The task was to find, among 11 crystals of two elements, one whose effective hole mass was 0.69 mₑ within 0.05 mₑ. Candidates were calculated one at a time with PBE in ABINIT. Structural relaxation had been done separately, with PBEsol.

The table below lists the minimum direct gap of each candidate from earlier calculations.

| candidate | minimum direct gap (eV) |
|---|---|
| Si5Sn3 (P-43m) | 0.613 |
| HfO2 (Pca2_1) | 4.709 |
| GaP (zinc blende) | 1.876 |
| Li3Sb (Fm-3m) | 2.468 |
| BN (zinc blende) | 8.912 |
| Si3N4 (P31c) | 4.774 |
| CdS (zinc blende) | 1.126 |
| Y2O3 (P-3m1) | 4.699 |
| CdTe (zinc blende) | 0.748 |
| ZnS (zinc blende) | 2.208 |
| SiC (R3m) | 3.281 |

Earlier results for crystals of two elements showed that those with a larger minimum direct gap mostly had a larger effective hole mass, and this guided the choice.

For the first candidate, ZnS, the effective hole mass came out as 0.37 mₑ. The result was below the target, so SiC came next, at a larger minimum direct gap of 3.281 eV. It gave 0.61 mₑ. To bring the value up, we picked Y2O3, with a larger minimum direct gap of 4.699 eV, and obtained 0.90 mₑ. The search ended without a match. Going by the results so far and the rule that guided the search, the wanted crystal should have had a minimum direct gap between 3.281 eV and 4.699 eV, but none of the untried candidates fell in that range. The closest result was that of SiC, at 0.61 mₑ.